## Target band gap among crystals of space group I-4m2 that contain sulfur

The question is which of 11 crystals of space group I-4m2 that contain sulfur reaches a band gap of 1.3 eV, within 0.1 eV. I compute the candidates one by one with HSE06 in VASP 6.6.1. Before these calculations, the structures were relaxed with PBE.

Each candidate's mean atomic mass is known beforehand and appears below.

\begin{tabular}{lr}
\hline
candidate & mean atomic mass (u) \\
\hline
Cd5Te2S3 & 91.34 \\
Zn3Te2S & 80.57 \\
RbMg2AsS & 48.21 \\
Zn5Se3S2 & 62.79 \\
Mg5Te2S3 & 47.29 \\
GeSb2S4 & 63.48 \\
MgCd4TeS4 & 72.98 \\
Zn2CdS3 & 56.56 \\
Cd5Se3S2 & 86.31 \\
CdHg4S5 & 107.51 \\
TiSnS4 & 49.14 \\
\hline
\end{tabular}

For crystals of space group I-4m2 that contain sulfur, a higher mean atomic mass has mostly gone with a smaller band gap in earlier results, and this guided my choice. RbMg2AsS comes first, and its band gap is 1.6 eV. Since the value is above the target, I choose Zn2CdS3, whose mean atomic mass is higher at 56.56 u. Its result is 2.7 eV. The result for Zn2CdS3 moved away from the target, against the rule of thumb, so the mean atomic mass is not all that counts. I continue the search. To bring the value down, I pick Cd5Se3S2, with a higher mean atomic mass (86.31 u), and get 1.6 eV. A linear estimate from the last two results points to a mean atomic mass near 94.42 u. The closest remaining candidate is Cd5Te2S3, at 91.34 u, which gives 1.3 eV. With this result, the search is complete. This is the crystal I was after.